# Finding a set effective hole mass among crystals that contain lithium

Aim: find which of 12 crystals that contain lithium has an effective hole mass of 2.7 mₑ, within 0.1 mₑ. The effective hole mass is calculated with PBEsol in SIESTA 5.4.2, one candidate at a time. For each candidate, earlier calculations provide the band gap. These values are listed below.

| candidate | structure | band gap (eV) |
|---|---|---|
| Li6ZnS4 | P6_3mc | 2.9 |
| Li2AlGaO4 | C222_1 | 3.8 |
| Li3Ag2BrCl4 | R3m | 2.0 |
| Li2AgSbBr6 | Fm-3m | 0.6 |
| Li3GaO3 | R32 | 2.0 |
| LiAlS2 | I-42d | 3.3 |
| Li3Sb | Fm-3m | 0.7 |
| Li4H8I3ClO4 | Pm | 3.6 |
| Li2SnS2O | P1 | 1.4 |
| KLi4Ag3S4 | P-43m | 1.0 |
| LiAgB2S4 | I-4 | 1.9 |
| Li4H3BrO3 | P2_1/m | 4.5 |

For crystals that contain lithium, earlier results link band gap and effective hole mass. A larger band gap mostly comes with a larger effective hole mass. The choice below follows this.

1. The search starts with Li2SnS2O. Result: 1.2 mₑ.
2. The result is too low. Next is a crystal with a larger band gap: Li4H8I3ClO4, with 3.6 eV. It gives 0.7 mₑ.
3. The result for Li4H8I3ClO4 moved away from the target. This goes against the rule of thumb. So the band gap is not all that counts. The search goes on. Since the value lies below the target, Li4H3BrO3 is chosen for its larger band gap of 4.5 eV. Its result is 3.0 mₑ.
4. This is too high. The next choice is Li2AlGaO4, whose band gap is smaller, at 3.8 eV. It gives 2.7 mₑ.

It matches 2.7 mₑ within the tolerance. The search ends with this crystal.